## Choice of the biaxial strain in the (001) plane for a prescribed Fermi velocity of Fe2Ni (I4/mmm)

We determine the biaxial strain in the (001) plane at which the Fermi velocity of Fe2Ni (I4/mmm) reaches 3.385 ×10⁵ m/s within 0.020 ×10⁵ m/s, using PBE calculations in VASP 6.6.1. Calculations are available only at the following settings: -2, -1, 0, +1 and +2 %.

The first setting, 0 %, yields 3.584 ×10⁵ m/s. The result is above the target. A single run does not indicate the direction, so -2 % is tested next, giving 3.714 ×10⁵ m/s.

From a straight line through the last two runs, the target lies at about +3.1 %. The run at +2 %, the closest available setting, gives 3.378 ×10⁵ m/s. This lies within the tolerance, and the search ends.